Finding a wanted minimum direct gap among crystals that contain nitrogen

My question here is which of 13 crystals that contain nitrogen reaches a minimum direct gap of 2.5 eV, with a tolerance of 0.1 eV. I answered it by calculating candidates one after another with PBE0@PBE in GPAW. The crystal structures used here had previously been relaxed with PBEsol. The table below gives the mean atomic mass of every candidate, which was known before the search began.

```
candidate  structure  mean atomic mass (u)
AlIn3N4         Pmm2                 53.43
Al5In3N8        P3m1                 36.96
NaCNO            R3m                 16.25
Al4GaInN6       P3m1                 31.38
Ge3Sn3N8        R-3m                 49.01
GaAlN2        Pmn2_1                 31.18
Al2In5N7          C2                 51.87
ZrSi5N8          I-4                 24.55
AlIn3N4        P-43m                 53.43
NbNO          P2_1/c                 40.97
GaAlN2          R-3m                 31.18
Ca3PN          Pm-3m                 33.04
Y2GaN3          P3m1                 48.26
```

In earlier results for crystals that contain nitrogen, the mean atomic mass and the minimum direct gap have mostly moved in opposite directions, a higher mean atomic mass going with a smaller minimum direct gap. I follow this trend in picking the next candidate. The first candidate is Al4GaInN6, with a minimum direct gap of 3.3 eV. The result is above the target. Moving to a higher mean atomic mass, I took Al5In3N8, at 36.96 u, which gives 2.1 eV. From the last two results, a linear estimate gives a mean atomic mass of about 35.10 u for the target. The candidate left with the closest mean atomic mass is Ca3PN (33.04 u), and it gives 2.5 eV. With this, I have found the crystal sought. The search took three runs.